What biaxial strain in the (001) plane gives AgHgAsS3 (Cc) the in-plane stress we are after

You wanted to know what biaxial strain in the (001) plane brings the in-plane stress of AgHgAsS3 (Cc) to 0.6 GPa, give or take 0.1 GPa. I ran PET-OMat-S calculations in UPET 0.3.1 to find out. We can run at -1, -0.5, +0.5 and +1 %, but not at anything in between or beyond those.

The first run, at +0.5 %, gave 0.3 GPa.

Because more stretching needs more tensile stress, a value that is too low tells you which side of the range to search. I therefore went to +1 % and got 0.6 GPa. That falls within the tolerance, so no further runs were needed.